The Young's modulus of crystals of space group P-6m2 that contain nickel and a search for a set value

The task is to find which of 15 crystals of space group P-6m2 that contain nickel has a Young's modulus of 206 GPa, to within 8 GPa. We work through the candidates one by one. The calculations use MACE-MPA-0 in MACE.

For each candidate, the volume per atom is already known from earlier calculations. The table shows these values.

| candidate | volume per atom (Å³) |
|---|---|
| La2ZnGaNi8 | 14.99 |
| NiPtRh6 | 14.01 |
| Co2NiCu | 11.16 |
| Co2NiPd | 12.28 |
| Ni4PtGe | 12.44 |
| AlCo2Ni | 11.61 |
| InNiSn2 | 23.00 |
| NiPdRu2Si2 | 12.84 |
| CoNiRu2 | 12.51 |
| YFeNi3Cu | 14.24 |
| Ni2GeP | 13.44 |
| Co3Ni3WMo | 11.73 |
| Ni4Bi3Sb | 19.43 |
| Ni3SnBi | 16.83 |
| Al6CoNi | 14.01 |

For crystals of space group P-6m2 that contain nickel, earlier results show that the volume per atom and the Young's modulus mostly move in opposite ways. So a larger volume per atom points to a lower Young's modulus. I chose candidates with this in mind.

We start with NiPdRu2Si2. The result is 112 GPa. The result is below the target. The next candidate should have a smaller volume per atom. We choose Co2NiCu, at 11.16 Å³. It gives 209 GPa. This result is within the tolerance, so the search is over. This is the crystal we wanted.